## Looking through crystals of space group R-3m that contain sulfur for a given maximum zone-centre phonon frequency without LO shift

The question is which of 11 crystals of space group R-3m that contain sulfur reaches a maximum zone-centre phonon frequency without LO shift of 209.1 cm⁻¹ within 8.0 cm⁻¹. Each candidate gets its own MACE-MPA-0 calculation in MACE 0.3.16. The mean atomic mass is already known for every candidate and is listed below.

| candidate | mean atomic mass (u) |
|---|---|
| Li2Pd3SN8 | 34.09 |
| Sc2AsS | 49.22 |
| SrZnS2 | 54.28 |
| ZnPb6S7 | 109.50 |
| RbIrS2 | 85.45 |
| Na2Li2SO | 17.99 |
| Hg2SeS | 128.05 |
| LaTlS2 | 101.85 |
| Cd2SeS | 83.96 |
| Ni2SeS | 57.10 |
| Zn2SeS | 60.45 |

For crystals of space group R-3m that contain sulfur, earlier results suggest that the maximum zone-centre phonon frequency without LO shift is mostly lower when the mean atomic mass is higher. I pick the next candidate with this in mind.

For Na2Li2SO, the first candidate, I get 400.4 cm⁻¹.

To bring the value down I go to a higher mean atomic mass: Cd2SeS at 83.96 u gives 202.1 cm⁻¹.

That matches the target of 209.1 cm⁻¹, so the search ends here after two runs.